For SnO2 (rutile), the strain along [001] under uniaxial stress giving a maximum zone-centre phonon frequency without LO shift of 865 cm⁻¹, to within 1 cm⁻¹, was sought through a series of calculations with rigid-ion Morse in LAMMPS 22 Jul 2025. The runs were restricted to the following settings: -3, -1.5, 0, +1.5 and +3 %.

Starting at +3 %, the calculation returned 852 cm⁻¹. The first run, at an extreme setting, had fallen short of the target. With only one direction open, +1.5 % came next. Its result was 854 cm⁻¹. The result had moved toward the target without reaching it, so 0 %, further in the same direction, was tried next and gave 857 cm⁻¹. From the last two runs, a linear estimate placed the target at roughly -4.0 %. The nearest setting available was -3 %, which gave 865 cm⁻¹. This met the tolerance, and the search stopped after four runs.